In this exercise we search among 11 crystals that contain cadmium for one whose effective electron mass is 0.06 mₑ within 0.01 mₑ. Each candidate is calculated in turn with PBEsol in VASP 6.6.1.

The table below lists, for each candidate, the band gap obtained in earlier calculations.

| candidate | band gap (eV) |
|---|---|
| K2ZnCdO3 (P2_1) | 1.0 |
| Cd4Te2SeS (Pmm2) | 0.4 |
| Cd2SeS (P-4m2) | 0.7 |
| Cs2Cd2Br3F3 (R-3m) | 0.7 |
| Mg2CdHgTe4 (Cm) | 1.0 |
| Cd2GeSn2O8 (C2/m) | 0.8 |
| Mg3CdH6F2 (Amm2) | 2.6 |
| MgCd4Se4S (Imm2) | 0.8 |
| MgCd2Te3 (Imm2) | 1.2 |
| ZnCd7Se8 (P3m1) | 0.5 |
| Cd5HgTe6 (Cm) | 0.4 |

Earlier results for crystals that contain cadmium show that those with a larger band gap mostly have a larger effective electron mass, and we use this to guide the choice among the candidates. The search opens with Cd2GeSn2O8, whose effective electron mass is 0.19 mₑ. This is too high, so we turn to a crystal with a smaller band gap: Cd4Te2SeS, whose band gap is 0.4 eV. It gives 0.05 mₑ. With this result the search ends, since the crystal matches the target of 0.06 mₑ.